The task is to find the share of In replaced by Cd that brings the lattice parameter c of In2AsN (P3m1) to 6.71 Å, within 0.01 Å, using PBE in VASP. The runs available to us cover 0, 5.56, 12.5 and 25 %, and nothing in between.

Our first run is at 0 %, and it returns 6.66 Å. Look at where we started: an end of the range, and the value was already too low. Only one direction is left, so we go to 5.56 %, which gives 6.72 Å.

Close enough to 6.71 Å, and the search ends after two runs. To get exactly 6.71 Å, interpolation between the runs suggests about 4.63 %.